**Choosing the biaxial strain in the (001) plane that gives Cu3Te2 (P4mm) a target density of states near the Fermi level**

The task: find the biaxial strain in the (001) plane at which Cu3Te2 (P4mm) has a density of states near the Fermi level of 0.398 states/eV per atom, give or take 0.005 states/eV per atom. Each trial is a PBE calculation run in SIESTA. A relaxation with PBEsol provided the crystal structures for these calculations. Only the settings 0, +1.5, +3 and +4.5 % are open to us, so we work with these.

Our first try is at 0 %, and it comes out at 0.385 states/eV per atom. We began at one end of the range and got a value below the target. The search can only continue in one direction now. Trying +1.5 % gives 0.410 states/eV per atom. No setting meets the target. The neighbouring settings 0 % and +1.5 % give results on either side of 0.398 states/eV per atom, yet both miss the tolerance. Of the two, +1.5 % comes closest with 0.410 states/eV per atom. Drawing a straight line between them, we would expect the target at about +0.8 %.